Setting the minimum direct gap of Mg4SiGeO8 (P3m1): a search over strain along [0001] under uniaxial stress

Calculations with r2SCAN in VASP 6.6.1 determine the strain along [0001] under uniaxial stress at which Mg4SiGeO8 (P3m1) has a minimum direct gap of 4.686 eV, to within 0.010 eV. Runs are available only at -1.6, -0.8, 0, +0.8 and +1.6 %.

First run, at 0 %: 4.749 eV. Too high. With one run the direction is unknown, so a second run is made at +1.6 %: 4.625 eV. The last two runs, joined by a straight line, put the target near +0.81 %. The run at +0.8 %, the closest setting available, gives 4.689 eV. The run at +0.8 % meets the target of 4.686 eV with 4.689 eV, after three runs.

The following table lists each of the runs above in the order in which they were carried out.

```
strain (%)  minimum direct gap (eV)
0                             4.749
1.6                           4.625
0.8                           4.689
```